We search 15 crystals that contain aluminium for an isotopically pure lattice thermal conductivity at 300 K of 17.57 W/(m K), within 2.00 W/(m K). Each candidate is calculated in turn with PET-MAD-S 1.6 in UPET.

The table below lists the transverse speed of sound of each candidate from earlier calculations.

| candidate | structure | transverse speed of sound (km/s) |
|---|---|---|
| AlGa4As2P3 | R3m | 3.24 |
| AlGa2InSb4 | P3m1 | 2.24 |
| Al3In2As3P2 | R3m | 2.93 |
| AlN | wurtzite | 6.22 |
| Al2InAsP2 | P3m1 | 3.16 |
| ScAlAs2 | P3m1 | 1.84 |
| YAl2InN4 | I-4 | 3.61 |
| Al3AsP2 | Imm2 | 3.99 |
| Al4GaAs5 | I-4 | 3.16 |
| Al4GaN5 | R-3m | 6.24 |
| AlInBi2 | R3m | 1.79 |
| Al2GaInSb4 | P-4m2 | 2.25 |
| Al3B2As3P2 | R3m | 4.12 |
| Al2GaP3 | P3m1 | 4.04 |
| Al2GaAs2P | I-4m2 | 3.32 |

The choice is guided by earlier results for crystals that contain aluminium. In these, the isotopically pure lattice thermal conductivity at 300 K is mostly higher where the transverse speed of sound is higher.

1. First candidate: ScAlAs2. Result: 5.92 W/(m K).
2. The result falls short of the target. We move to AlGa2InSb4, with a higher transverse speed of sound of 2.24 km/s, and get 14.51 W/(m K).
3. The linear estimate for the transverse speed of sound is about 2.38 km/s. Al2GaInSb4 comes closest among the remaining candidates, at 2.25 km/s. Result: 15.72 W/(m K).

This crystal matches the target. No further candidates are needed.